Search over biaxial strain in the (100) plane for a target mean nearest-neighbour distance in GeSnSb4Te8 (C2/m)

The task was to find the biaxial strain in the (100) plane at which the mean nearest-neighbour distance of GeSnSb4Te8 (C2/m) reached 3.0047 Å, within 0.0010 Å. This was determined with MACE-MPA-0 calculations in MACE. The available runs covered -2.4, -1.6, -0.8 and 0 %, and nothing in between or beyond.

At 0 %, the initial run yielded 3.0115 Å.

The last result was too high. The next setting, −0.8 %, was chosen on the side indicated by the fact that stretching a crystal usually moves its atoms apart. It gave 3.0051 Å. This was within the tolerance, and the search ended after two runs.